**A search for a given elastic constant C11 among crystals of space group P6_3/mmc that contain tin**

Using VASP 6.6.1 with PBEsol, candidates from 8 crystals of space group P6_3/mmc that contain tin are calculated one by one until the elastic constant C11 matches 229.32 GPa within 6.00 GPa.

Known from earlier calculations, the volume per atom of each candidate is given in the following table.

| candidate | volume per atom (Å³) |
|---|---|
| LiAuSn | 18.9 |
| SrInSn | 30.4 |
| V2SnC | 13.2 |
| SrAlSn | 27.7 |
| Li2MgSn | 21.3 |
| Ti2Sn | 17.7 |
| SiSn | 26.8 |
| Ni2Sn | 13.5 |

Earlier results for crystals of space group P6_3/mmc that contain tin show that those with a larger volume per atom mostly have a lower elastic constant C11, and this guides the choice.

1. As a first candidate, Li2MgSn gives 88.73 GPa.
2. The result is too low, so the search moves to a smaller volume per atom. For V2SnC, with 13.2 Å³, the value is 232.53 GPa.

This crystal matches the target of 229.32 GPa within the tolerance, so it is the one we were looking for.